# Finding the biaxial strain in the (0001) plane that gives Cu2AgSn (P-6m2) a chosen strain normal to the plane

What biaxial strain in the (0001) plane brings the strain normal to the plane of Cu2AgSn (P-6m2) to 0.74 %? We accept anything within 0.10 % and find it with r2SCAN calculations in VASP. The settings we can run are -1.6, -0.8, +0.8 and +1.6 %, and those are the only ones available to us.

A first run at -1.6 % gives 1.41 %.

The result is too high. It helps to recall that a crystal that is stretched in a plane usually gets thinner across it. Following that, we try +0.8 %, which gives -0.71 %.

From the last two runs, a linear estimate says about -0.84 %. We go to -0.8 %, as close as we can get, and the result is 0.68 %.

That is within the tolerance of the target, so the search ends here.